## Finding the biaxial strain in the (111) plane that gives CdTe (zinc blende) a chosen band gap

The aim is to find the biaxial strain in the (111) plane at which CdTe (zinc blende) has a band gap of 1.22 eV, to within 0.02 eV. Each trial setting is calculated with G0W0@PBE using VASP. The crystal structures used here had been relaxed beforehand with PBEsol. Runs are available at 0, +1, +2 and +3 % and at no other settings.

At +3 %, the starting point, the calculation yields 1.08 eV. With the starting setting at the edge of what is available and its result below the target, the search can only proceed in one direction. It moves to +1 %, where the calculation returns 1.32 eV. Fitting a straight line through the last two runs, we expect the target near +1.8 %. The closest setting available is +2 %, and there the result is 1.21 eV. This is within the tolerance, so the search is complete.